Our question is at what biaxial strain in the (001) plane the effective electron mass of TaAlO4 (C2/m) reaches 1.19 mₑ, allowing a tolerance of 0.01 mₑ. To answer it, we run calculations with PBE in SIESTA. Before these calculations, the crystal structures had already been relaxed with a different method, PBEsol. Only -3, -2, -1 and 0 % are available as settings for the runs, and any answer must be chosen from among them.

At −3 %, the starting point of the search, the result is 1.06 mₑ. Since the first run sat at the edge of the available settings and its value was too low, all remaining candidates lie on one side. Of these, −1 % comes next, and it gives 1.14 mₑ.

A linear estimate from the last two runs points to roughly +0.3 %. The nearest setting we can use is 0 %, which gives 1.19 mₑ. This is close enough to 1.19 mₑ to count as a match, so no further runs are needed. In total we made three runs.

Before moving on, let us collect the runs we have just described in one table, keeping the order in which they were done.

| strain (%) | electron mass (mₑ) |
|---|---|
| −3 | 1.06 |
| −1 | 1.14 |
| 0 | 1.19 |